I wanted to find out which of 9 crystals that contain indium had an effective hole mass of 0.28 mₑ, within 0.02 mₑ. The candidates were calculated one at a time with optB88-vdW in SIESTA. Before these calculations, all structures had been relaxed with PBE.

From earlier calculations, the minimum direct gap of every candidate was already known. These values are listed below.

| candidate | structure | minimum direct gap (eV) |
|---|---|---|
| Al3InO6 | R3 | 3.62 |
| GaInP2 | P3m1 | 0.58 |
| AlGaInP3 | Imm2 | 1.42 |
| LiInS2 | R3m | 0.61 |
| Sc4InN5 | C2/m | 1.39 |
| Ga2InBN4 | Pm | 1.30 |
| AlGaInAs3 | Imm2 | 0.30 |
| Sc4In3N7 | C2/m | 1.73 |
| Ga4InN5 | R3m | 0.63 |

Among crystals that contain indium, a larger minimum direct gap had mostly come with a larger effective hole mass in earlier results, so this trend was followed when picking candidates.

For the first candidate, AlGaInAs3, the effective hole mass was 0.06 mₑ.

The value was too low. The next candidate therefore had a larger minimum direct gap: LiInS2, with 0.61 eV, which gave 0.77 mₑ.

A straight line through the last two results put the target at a minimum direct gap of about 0.40 eV. Of the remaining candidates, GaInP2 came closest, with 0.58 eV, and it gave 0.17 mₑ.

The search was stopped because no untried candidate had a minimum direct gap between 0.58 eV and 0.61 eV, which was the range where the results and the search rule placed the wanted crystal. The nearest value found was 0.17 mₑ, for GaInP2.